We look for the strain along [1-100] under uniaxial stress that brings the density of BN (P6_3/mmc) to 2.37 g/cm³, within 0.01 g/cm³, calculating each setting with LDA in GPAW 26.7.0. We can only run the calculations at -1.5, 0, +1.5 and +3 %.

At 0 %, the first result is 2.40 g/cm³.

Our value is too high, and stretching a crystal usually lowers its density. The search therefore moves to +1.5 %, where we get 2.37 g/cm³. The result matches the target within the tolerance, so we stop here.